# Finding a crystal with a target effective hole mass among crystals that contain gallium

This search targets an effective hole mass of 0.30 mₑ (within 0.03 mₑ) among 16 crystals that contain gallium. I calculate candidates one by one with SCAN in VASP. Before these calculations, I relaxed the crystal structures with a different method, PBEsol.

I start from the band gap values of the candidates, known from earlier calculations and collected in the following table.

| candidate | structure | band gap (eV) |
|---|---|---|
| Al2GaInN4 | P-42m | 2.34 |
| AlGa5P6 | P31m | 1.76 |
| Sc2GaBN4 | P3m1 | 2.80 |
| GaInSeS | Pmn2_1 | 1.23 |
| ZnGa2Te4 | I-4 | 1.18 |
| YSc2GaN4 | Pmmm | 0.94 |
| AlGa9In2N12 | P31m | 1.81 |
| Ga2InN3 | P3m1 | 0.72 |
| ScAlGaN3 | P3m1 | 1.79 |
| YGaN2 | R-3m | 1.99 |
| Al2GaInS6 | R3 | 2.23 |
| Al2GaN3 | P3m1 | 3.37 |
| Zn3GaBN4 | Cc | 0.89 |
| KGaO2 | P6_3/mmc | 1.48 |
| AlGaSbP | Pmm2 | 0.46 |
| LuAlGa2O6 | Cm | 3.77 |

In earlier results for crystals that contain gallium, candidates with a larger band gap mostly showed a larger effective hole mass. I choose the next candidate accordingly. A first calculation for YGaN2 yields 0.72 mₑ. Since the value is too high, the next candidate should have a smaller band gap. I take Zn3GaBN4 (0.89 eV), which yields 0.95 mₑ. Against expectation, Zn3GaBN4 moves the result away from the target. The band gap clearly does not tell the whole story. Since the value is too high, the next candidate should have a smaller band gap. I take AlGaSbP (0.46 eV), which yields 0.18 mₑ. Drawing a straight line through the two most recent results, I place the target at a band gap of about 0.53 eV. Among those left, Ga2InN3 (0.72 eV) lies nearest and gives 0.28 mₑ. Ga2InN3 meets the target with 0.28 mₑ, reached after four runs.